Wanted is the biaxial strain in the (100) plane at which the band gap of CdCu2SnO4 (C2/m) comes to 1.235 eV, give or take 0.004 eV. The answer comes from calculations with GLLB-SC in GPAW. Before these calculations, all crystal structures had been relaxed with PBEsol. The available settings are limited to -3.6, -2.4, -1.2 and 0 %.

A first calculation at 0 % yields 1.284 eV. The first run used an end setting. Its result is too high. So the remaining candidates all lie on one side. The run at -1.2 % comes next. It yields 1.265 eV. Joined by a straight line, the last two runs reach the target at about -3.1 %. So the next run is at -3.6 %, the nearest setting available. It gives 1.200 eV. The linear estimate from the last two runs is about -2.3 %. The next run uses the nearest available setting, -2.4 %, and gives 1.234 eV. This matches the target of 1.235 eV within the tolerance. The search stops here.